Target: a Young's modulus of 50.95 GPa, within 9.00 GPa, among 12 crystals of space group P4/mmm. Each candidate is calculated with PET-OMat-S in UPET, one after the other. For each candidate, the mean nearest-neighbour distance is already known from earlier calculations:

```
candidate  mean nearest-neighbour distance (Å)
NbAlPb2O6                                2.108
Fe2PtRu                                  2.632
ZrHfNbCN2                                2.244
Ti2PN                                    2.331
NaLaPI                                   3.029
La2AlGaO6                                2.071
TaNbP2                                   2.537
Fe5Co4Ni                                 2.458
Lu2Ga8Cu                                 2.761
Al2CuAg                                  2.758
Ti2SnBrN3                                2.237
Sr2ZrNbO6                                2.226
```

Among crystals of space group P4/mmm, a larger mean nearest-neighbour distance mostly goes with a lower Young's modulus, according to earlier results. This guides the choice of candidates.

The first run, for La2AlGaO6, yields a Young's modulus of 274.48 GPa. The result lies above the target. Next is Lu2Ga8Cu, whose mean nearest-neighbour distance of 2.761 Å is larger, and the calculation gives 85.70 GPa. Since the value is above the target, a crystal with a larger mean nearest-neighbour distance is chosen next. This is NaLaPI, at 3.029 Å, and it gives 58.73 GPa. With this value inside the tolerance, the crystal is the one sought, and the workflow finishes after three runs.